For NaS (P-62m), which strain along [1-100] under uniaxial stress gives a volume per atom of 22.168 Å³ within 0.020 Å³? Calculations with PET-MAD-S 1.6 in UPET answer this. Runs are possible at -3, -2, -1 and 0 % only.

We begin at 0 % and get 22.272 Å³. Current result: too high. From physics, stretching a crystal usually gives it more volume. So the search moves to −1 %. Result: 22.169 Å³. That meets the target of 22.168 Å³ within the tolerance. No further runs are needed.